Among 11 crystals that contain nickel, the one with a volume per atom of 8.16 Å³, within 0.20 Å³, was sought. The volume per atom was calculated for one candidate at a time with r2SCAN in the unnamed code. The following table gives the known mean atomic mass of every candidate.

| candidate | structure | mean atomic mass (u) |
|---|---|---|
| Al3Ni2Cu3 | P4mm | 48.62 |
| CoNi3Si8 | P4/mmm | 38.31 |
| In4Ni6AgPd | Pmm2 | 85.48 |
| Al2NiB6 | R-3m | 19.72 |
| Ni4Si3Sn | R3 | 54.72 |
| Co3NiSi8 | Cmmm | 38.35 |
| In4Ni6AuPd | Pmm2 | 92.90 |
| La2CdNiSb4 | P-4m2 | 117.00 |
| Ti3Ni3SiGe2 | P-62m | 54.78 |
| Mn5Ni4Pt | P4/mmm | 70.45 |
| NiPdPt2Si4 | Pm | 83.45 |

Earlier results for crystals that contain nickel show that those with a higher mean atomic mass mostly have a larger volume per atom. This relation was used to guide the choice of candidates.

A value of 16.36 Å³ was obtained for the first candidate, In4Ni6AuPd. As the value exceeded the target, Co3NiSi8, whose mean atomic mass is lower at 38.35 u, was calculated next and gave 12.57 Å³. This result is too high, so a candidate with a lower mean atomic mass was taken next: Al2NiB6, with a mean atomic mass of 19.72 u. It gave 8.24 Å³. Since the result corresponds to the target of 8.16 Å³, this crystal was taken as the one sought.